Which crystal should we pick? The candidates are 14 single layers. The goal is an electron affinity of 4.328 eV, within 0.100 eV. We compute the electron affinity of each candidate separately, with PBE in GPAW 26.7.0. We already know the band gap of every candidate from earlier calculations. Here they are.

```
candidate    band gap (eV)
Bi2Sb2Se3S3            0.6
CaBr2                  5.0
CdSnBr6                2.0
BaBi2O4                3.0
In8Se5S3               1.5
SrCdBr4                3.2
BiSbBr6                2.6
In2S3                  1.1
W3Te2Se4               1.4
BiSbI6                 2.3
HgSnBr6                1.9
BaSn2PbF8              4.4
ZnSnBr6                2.0
MgCdI4                 2.3
```

For single layers, past results show a trend. When the band gap is larger, the electron affinity is mostly smaller. We let this guide the search. First up: BaSn2PbF8. We get an electron affinity of 1.666 eV. Since the value is too low, a crystal with a smaller band gap is chosen next. This is CdSnBr6, with 2.0 eV, and it gives 5.192 eV. Draw a straight line through the last two results. It puts the target at a band gap of about 2.6 eV. Of the candidates left, BiSbBr6 comes nearest, at 2.6 eV. It gives 4.316 eV. This crystal is the one we were looking for.